The search looks among 12 crystals that contain platinum for one with a mean nearest-neighbour distance of 3.0778 Å, within 0.0200 Å. Candidates are calculated one by one with PBE in Quantum ESPRESSO 7.5. The table lists the known mean atomic mass of every candidate.

```
candidate          mean atomic mass (u)
Ti2Al3PtRu4 (R3m)                 77.60
Sc2Pt (Pnma)                      95.00
HgPtPb4 (I422)                   204.08
Al2CuPt (P2/m)                    78.15
Al2Ni2PtRu (P4mm)                 77.92
NiPtSi2 (Pmn2_1)                  77.49
Pt2Ru3 (I4/mmm)                  138.67
NiPtGe (Amm2)                    108.80
AlAuPt10P2 (Pmmm)                159.76
MnPtS2 (P-3m1)                    78.53
MnFeNi4Pt2 (C2/m)                 91.96
HgPd2Pt (C2/m)                   152.13
```

Earlier results for crystals that contain platinum show that those with a higher mean atomic mass mostly have a larger mean nearest-neighbour distance. This trend guided the choice of candidates.

Al2Ni2PtRu comes first and gives a mean nearest-neighbour distance of 2.5268 Å. The target lies above this value, so HgPtPb4, at a higher mean atomic mass of 204.08 u, is calculated next: 3.0649 Å. This crystal satisfies the target, and no further candidates are needed.